Our aim is to tune the biaxial strain in the (0001) plane until the mean nearest-neighbour distance of Si2Ge (P-3m1) equals 2.33 Å within 0.01 Å, with every step computed using PBEsol in VASP 6.6.1. In answering it, we can draw only on calculations at -3.6, -2.4, -1.2 and 0 %, the settings at which runs are possible.

The search opens with a run at 0 %, and the result is 2.38 Å. The result up to this point is too high. It is known that stretching a crystal usually moves its atoms apart, so the setting has to be shifted accordingly, and with -2.4 % the calculation gives 2.35 Å.

A straight line through the last two runs reaches the target at about -4.0 %. The nearest available setting is -3.6 %, and there the result is 2.33 Å. The result is close enough to the target value of 2.33 Å to fall within the tolerance, and the search is complete after three runs.